The task is to find the share of P replaced by As at which GaP (zinc blende) has a shear modulus of 49.7 GPa, to within 0.4 GPa. The calculations use PET-MAD-S 1.6 in UPET. Keep in mind that runs are possible only at 0, 25, 50, 75 and 100 %.

We begin with 75 %, which gives 42.4 GPa. Too low. With only one point we do not yet know which way to move, so we run at 100 % and get 40.7 GPa. That moved us away from the target. The next run is at 50 %, on the other side, and gives 44.5 GPa. We moved in the right direction, just not far enough. The next run, at 25 %, gives 46.8 GPa. Right direction, not yet far enough. Going on to 0 % gives 49.6 GPa. This matches the target of 49.7 GPa within the tolerance, so the search stops after five runs.

Here are the runs from this section once more, in the order in which they were done.

```
share replaced (%)  shear modulus (GPa)
75                                 42.4
100                                40.7
50                                 44.5
25                                 46.8
0                                  49.6
```